# Screening of crystals that contain arsenic for a target density

This search looked for a crystal among 14 crystals that contain arsenic with a density of 5.32 g/cm³, within 0.10 g/cm³. The density was computed one candidate at a time, with r2SCAN in VASP.

The following table lists the candidates with their mean atomic mass, which did not need to be calculated.

| candidate | structure | mean atomic mass (u) |
|---|---|---|
| Al2In6AsP7 | P3m1 | 64.66 |
| CdGeAs2 | I-42d | 83.72 |
| WAs2 | C2/m | 111.23 |
| AlIn6As5P2 | Cm | 82.32 |
| Al5GaSb3As3 | P3m1 | 66.22 |
| RbAsO2 | Pbcm | 48.10 |
| AsF3 | Fm-3m | 32.98 |
| HgAsSe2 | R-3m | 108.36 |
| Ca3Ag3AsP2 | P-62c | 64.52 |
| GaSb2AsP2 | Imm2 | 75.02 |
| GaInAsP | Ima2 | 72.61 |
| Mg3SbAs | C2/m | 53.92 |
| Ga4SbAs3 | Cm | 78.18 |
| AlPbAsSe | P4/mmm | 97.02 |

Among crystals that contain arsenic, a higher mean atomic mass had mostly come with a higher density in earlier results, so this trend was followed when picking candidates.

The first candidate was GaInAsP, with a calculated density of 4.98 g/cm³.

To bring the value up, a candidate with a higher mean atomic mass was needed. The choice was Ga4SbAs3, at 78.18 u, and its result was 5.36 g/cm³.

This met the target: Ga4SbAs3 gave 5.36 g/cm³, and two runs had been needed in total.